# Tuning the minimum direct gap of GaBSbP (P3m1) by pressure

We look for the pressure at which the minimum direct gap of GaBSbP (P3m1) reaches 1.00 eV, within 0.01 eV, using WC in ABINIT 10.8.3. Prior to these calculations, each structure was relaxed using PBEsol. We can run at 0, 1.5, 3 and 6 GPa only.

First, at 0 GPa: 0.82 eV. Since the opening run used a limiting setting and its value was too low, only one side is left to try. Running 1.5 GPa next gives 0.87 eV. Next, a linear estimate: about 5.4 GPa. The nearest available setting is 6 GPa, and it gives 1.00 eV. This lies within the tolerance of the target, so the search ends after three runs.